One at a time, candidates from 15 crystals of space group P3m1 are calculated with PBEsol in Quantum ESPRESSO until one shows a volume per atom of 27.413 Å³, within 0.700 Å³.

The mean atomic mass of each candidate is already known and is listed below.

| candidate | mean atomic mass (u) |
|---|---|
| AlGa5P6 | 47 |
| GaIn2As3 | 87 |
| ScBP2 | 29 |
| ScAuSe2 | 100 |
| MgZnCu2O4 | 35 |
| BaAlSiH | 48 |
| Al7GaN8 | 23 |
| Fe2CoPd | 69 |
| WSi3C4 | 40 |
| GaSb2AsP2 | 75 |
| HfTiC2 | 63 |
| ZrZnN2 | 46 |
| Hg3Se2S | 132 |
| Ti2NbCN2 | 38 |
| Pb2TeSe | 155 |

Earlier results for crystals of space group P3m1 show that those with a higher mean atomic mass mostly have a larger volume per atom. This relation guides the choice among the candidates. The first candidate is MgZnCu2O4, whose volume per atom comes out as 11.468 Å³. The result is too low. The next candidate therefore has a higher mean atomic mass: ScAuSe2, at 100 u, which gives 24.469 Å³. Since the value is too low, Hg3Se2S is chosen next for its higher mean atomic mass of 132 u. It yields 27.740 Å³. It is thus the crystal that was looked for.